## Which of the crystals of four elements has the wanted elastic constant C33: work so far

Which of the 8 crystals of four elements reaches an elastic constant C33 of 240 GPa, within 4 GPa? We answer this by calculating candidates one at a time with SevenNet-l3i5 in SevenNet 0.13.0.

For each candidate, the formation energy is known from previous calculations, as listed below.

\begin{tabular}{lrr}
\hline
candidate & structure & formation energy (eV/atom) \\
\hline
Zr2HfCrN4 & R3m & -1.3409 \\
MgZn3GeO6 & R3m & -1.5460 \\
KLaZr2O6 & P4/mmm & -3.1331 \\
MgZnCdO3 & P3m1 & -1.6402 \\
Hf3Ta3C2N & P3 & -0.7591 \\
MgCd3Se3S & R3m & -0.7812 \\
HfNbPb2O6 & I4/m & -2.2224 \\
Mn3GaCo3Pb & P4mm & 0.1717 \\
\hline
\end{tabular}

We let earlier results guide the search. For crystals of four elements, those with a higher formation energy have mostly shown a lower elastic constant C33.

1. Our first calculation was for MgZnCdO3. Its elastic constant C33 is 264 GPa.
2. The target lies lower, so we went to a crystal with a higher formation energy: Zr2HfCrN4, at −1.3409 eV/atom, which gives 240 GPa.

This crystal meets the target within the tolerance, so no further candidates were needed after two runs.